For 11 crystals that contain tantalum, the question is which one reaches a formation energy of -0.68 eV/atom within 0.10 eV/atom. One candidate after another is calculated with LDA, using SIESTA 5.4.2. For each candidate, the volume per atom is known from earlier calculations and is given here.

```
candidate    structure  volume per atom (Å³)
Ba2TaAlO6        Fm-3m                12.261
TaCoNiRu          Pmmm                12.333
TaVO5               Pm                11.696
Ta2VN3             R32                 9.758
TaNbW2Se4S4      P-6m2                18.924
TiTaSi4           F222                13.775
Ta5NbW6             Cm                16.194
YTaO4             P2/c                11.734
HfTaC2          P4/mmm                11.316
TaAlMoC         P6_3mc                13.374
TaAlRu2         P4/mmm                14.118
```

Previous results show a trend within crystals that contain tantalum: a larger volume per atom mostly goes with a higher formation energy. The search uses this to choose.

For the first candidate, Ta2VN3, the formation energy comes out as -1.84 eV/atom.

The value is below the target. Moving to a larger volume per atom, the search turns to YTaO4 (11.734 Å³), which gives -3.75 eV/atom.

The rule of thumb fails for YTaO4, whose result moved away from the target, indicating that the volume per atom does not account for everything. More candidates follow. Because the last result is too low, Ta5NbW6 is chosen next for its larger volume per atom, 16.194 Å³. It yields -0.08 eV/atom.

This is too high, so a crystal with a smaller volume per atom comes next: TaAlRu2, whose volume per atom is 14.118 Å³. It gives -0.68 eV/atom.

This crystal is therefore the one sought, and the search ends.